At which pressure does the lattice parameter a of AgAuPdBi (R-3m) come to 4.6533 Å, within 0.0100 Å? We answer this with PET-MAD-S 1.6 calculations in UPET 0.3.1. Runs are available at 0, 5, 10 and 20 GPa and at no other setting.

A first calculation at 0 GPa gives 4.7623 Å. The value so far is too high. Since pressure usually shortens the lattice parameters, the search moves to 5 GPa, which gives 4.7022 Å. The linear estimate from the last two runs points to about 9.1 GPa, so we run at 10 GPa, the closest available setting. It yields 4.6505 Å. This is within the tolerance, so the search ends.